## Control of the maximum zone-centre phonon frequency without LO shift of YZrHf2 (Pmm2) by the strain along [001] under uniaxial stress

For YZrHf2 (Pmm2), we search for the strain along [001] under uniaxial stress that gives a maximum zone-centre phonon frequency without LO shift of 171 cm⁻¹, within 1 cm⁻¹, using PBEsol as implemented in the unnamed code. We compute this quantity only at 0, +1.2, +2.4 and +3.6 %.

Starting at 0 %, we obtain a value of 175 cm⁻¹. Because the first run sits at an extreme setting and its value exceeds the target, every remaining candidate lies on one side. The next run uses +2.4 % and yields 168 cm⁻¹. From a linear estimate, the target lies at about +1.4 %. The nearest setting we can use is +1.2 %, and it yields 172 cm⁻¹. With this value inside the tolerance around the target of 171 cm⁻¹, the search concludes.